Here is a search problem. For NaCl (rock salt), at which thickness of a film with (110) faces does the electron affinity come to 1.894 eV within 0.005 eV? The runs use PBEsol in Quantum ESPRESSO 7.5. For this exercise, a calculation can be done at 4, 9.9, 15.8 and 21.8 Å, but not in between or beyond these values.

We start at 15.8 Å. The result is 1.875 eV. Too low so far. To see which way the value moves, we make a second run at 21.8 Å, which gives 1.850 eV. The last step went the wrong way, so we try 9.9 Å, on the other side. This gives 1.891 eV. This is within the tolerance, so the search ends here.